### Selecting crystals that contain selenium by band gap

The target is a band gap of 2.757 eV, within 0.040 eV, among 9 crystals that contain selenium. Each candidate is calculated in turn with B3PW91, using VASP 6.6.1. The geometries used here come from an earlier relaxation with r2SCAN+D3(BJ).

Each candidate's mean atomic mass, known beforehand, is given in the following table.

```
candidate   structure  mean atomic mass (u)
Ge3SnSe4S4         P1                    65
SnSeS              Pc                    77
GeSnSe2S2          P1                    69
GeSeS              Pc                    61
SiSe2       CdI2 type                    62
WSeS               Cm                    98
GeSn3Se4S4         P1                    73
BeSe            P-3m1                    44
WSe2              R3m                   114
```

In earlier results for crystals that contain selenium, crystals whose mean atomic mass is higher mostly had a smaller band gap. The search follows this rule within the family.

Starting with WSeS gives 1.981 eV.

With the result too low, SnSeS is chosen for its lower mean atomic mass of 77 u. It returns 2.662 eV.

The last two points, taken on a straight line, suggest a mean atomic mass of about 74 u. The best remaining match is GeSn3Se4S4, with 73 u, and its result is 2.755 eV.

Here the crystal that was looked for is found, and no further candidates are needed.